# Adjusting the minimum direct gap of FeSb2S4 (Pnma) by varying the pressure

A search was made for the pressure at which the minimum direct gap of FeSb2S4 (Pnma) equals 0.98 eV to within 0.01 eV, using r2SCAN as implemented in VASP. Calculations are available only at 0, 2, 4 and 8 GPa, so the search is confined to these settings.

The search begins at 8 GPa, where the value is 0.72 eV.

With the first run placed at one end of the range of settings and its result too low, the remaining candidates all lay on one side, and the following run, at 2 GPa, gave 0.96 eV.

Since the change was in the right direction but too small, a run at 0 GPa follows, which gives 0.98 eV.

This is close enough to the target of 0.98 eV, and the search ended after three runs.

In the table below, the runs described above appear in the sequence in which they were performed.

```
pressure (GPa)	minimum direct gap (eV)
8	0.72
2	0.96
0	0.98
```